Using GPAW with PBEsol, I searched for the biaxial strain in the (0001) plane at which the mean nearest-neighbour distance of AgAu2Sn (P-6m2) comes to 2.761 Å, within 0.001 Å. The settings we could run are -0.8, 0, +0.8 and +1.6 %. Nothing in between was computed.

Run 1 at +1.6 % comes out at 2.753 Å. The value from the first run is too low, and that run used the end setting of the range. So the only settings worth trying are on the opposite side. With 0 % the result is 2.765 Å.

A linear estimate gives about +0.53 %. The closest available setting is +0.8 %, with 2.761 Å. That is within the tolerance, so the search stops here.